Target for Al2PN (P3m1): a density of 2.68 g/cm³, within 0.01 g/cm³. I change the biaxial strain in the (0001) plane and calculate each setting with PBE in GPAW. The settings open to me are -0.75, 0, +0.75 and +1.5 %, and nothing else.

At +1.5 % the result is 2.62 g/cm³. The current value is too low, and stretching a crystal usually lowers its density. That points me to +0.75 %, which came out at 2.65 g/cm³. Drawing a straight line through the last two points puts the target near 0.00 %. At 0 %, the nearest available, the result is 2.68 g/cm³. Close enough to 2.68 g/cm³. Search done.

For the record, these are all the runs in the order they were made.

```
strain (%)  density (g/cm³)
1.5                    2.62
0.75                   2.65
0                      2.68
```